Finding the right share of Mg replaced by Zn for a chosen volume per atom in Mg2SiSnN4 (I-4)

At which share of Mg replaced by Zn does the volume per atom of Mg2SiSnN4 (I-4) reach 12.437 Å³, within 0.020 Å³? Calculations with PBE in VASP can answer this. Runs were possible at a fixed set of settings only. These were 0, 25, 50, 75 and 100 %.

A first calculation at 25 % gives 12.378 Å³. That is too low. One run does not show which way to go, so we try 75 %. It gives 12.209 Å³. A straight line through the last two runs hits the target at about 8 %. The nearest available setting is 0 %. It gives 12.474 Å³. So the search stops here. The results for 0 % and 25 %, which are neighbours, enclose 12.437 Å³. Still, neither is within the tolerance. The closer result belongs to 0 %: 12.474 Å³. A straight line between the two would meet the target at about 10 %.